Runs with PBE in GPAW 26.7.0 are to find the share of Te replaced by Se at which the volume per atom of Te (P3_121) is 29.49 Å³, within 0.02 Å³. Only 0, 33.3, 66.7 and 83.3 % are available as settings.

First run at 33.3 %: 31.62 Å³. The value is above target. One run does not show which way to go, so 83.3 % is tried next, giving 29.45 Å³. Target bracketed by 33.3 % and 83.3 %. Run at 66.7 %, between them: 29.50 Å³. This is within tolerance, and the search ends after three runs. Interpolated between the runs, the setting for exactly 29.49 Å³ is about 70.0 %.